We look for a maximum gap near the Fermi level of 1.2 eV, within 0.1 eV, among 11 cadmium-doped crystals that contain phosphorus. The candidates are calculated one after the other with r2SCAN, run in VASP.

Before we begin, it helps to see what is known. Earlier calculations give the following changes in volume per atom for the candidates.

```
candidate   crystal structure                      defect  change in volume (%)
GaIn2P3                  P3m1  Cd-doped, cell of 24 atoms                -0.318
BP                zinc blende  Cd-doped, cell of 54 atoms                 3.379
Al2BP3                   P3m1  Cd-doped, cell of 24 atoms                 1.183
Ga2InAs2P                P3m1  Cd-doped, cell of 24 atoms                -0.671
BPO4                      I-4  Cd-doped, cell of 30 atoms                15.905
AlInP2                  I-42d  Cd-doped, cell of 32 atoms                -0.010
Ga3In3As5P               Pmm2  Cd-doped, cell of 24 atoms                -0.125
GaIn3P4                   R3m  Cd-doped, cell of 32 atoms                -0.247
In2AsP                   P3m1  Cd-doped, cell of 36 atoms                -0.155
InP               zinc blende  Cd-doped, cell of 32 atoms                -0.165
In4As3P                 P-4m2  Cd-doped, cell of 32 atoms                -0.168
```

Among cadmium-doped crystals that contain phosphorus, a larger change in volume per atom has mostly gone with a larger maximum gap near the Fermi level in earlier results. This helps us decide which candidate to try. We start the search with Cd-doped Ga3In3As5P and obtain 0.4 eV. Too low. To bring the value up, we move to a larger change in volume per atom. The next candidate is Cd-doped BP with 3.379 %, and it gives 0.8 eV. We are below the target, so the next crystal should have a larger change in volume per atom. Cd-doped BPO4 fits, with 15.905 %, and gives 5.8 eV. Let us take stock. The results so far, combined with the rule that guided our choices, say that the crystal we seek should have a change in volume per atom between 3.379 % and 15.905 %. Checking the list of untried candidates, we find none in this range. The search therefore ends without a find. For comparison, the closest value seen across three runs was 0.8 eV, for Cd-doped BP.